Finding a crystal with a given density among crystals that contain selenium

The task: find one of 8 crystals that contain selenium whose density is 5.227 g/cm³, within 0.100 g/cm³. We calculate candidates one by one with PET-OMat-S in UPET 0.3.1. For all candidates the mean atomic mass is known in advance. Here it is:

| candidate | mean atomic mass (u) |
|---|---|
| ZnCd6HgSe8 (P1) | 98 |
| Hg5Se2S3 (R3m) | 126 |
| Cd6SeS5 (Cm) | 76 |
| Al4SeS3 (Pm) | 35 |
| HgSbSe2 (R-3m) | 120 |
| Al3GaSe4 (I-42m) | 58 |
| MgCd7Se8 (P3m1) | 90 |
| Mg2GeSe3 (P-3m1) | 60 |

Among crystals that contain selenium, a higher mean atomic mass mostly goes with a higher density, as earlier results show. This guides our next pick. First we calculate Al4SeS3. We get 2.396 g/cm³. This is too low. So we pick a crystal with a higher mean atomic mass: MgCd7Se8, with 90 u. It gives 5.072 g/cm³. Fit a straight line to the last two results. The target sits at a mean atomic mass of about 93 u. ZnCd6HgSe8, with 98 u, is the best match left and yields 5.595 g/cm³. The search ends here without a match. The results so far and the search rule place the wanted mean atomic mass between 90 u and 98 u. No untried candidate falls in that range. The closest result is that of MgCd7Se8, with 5.072 g/cm³.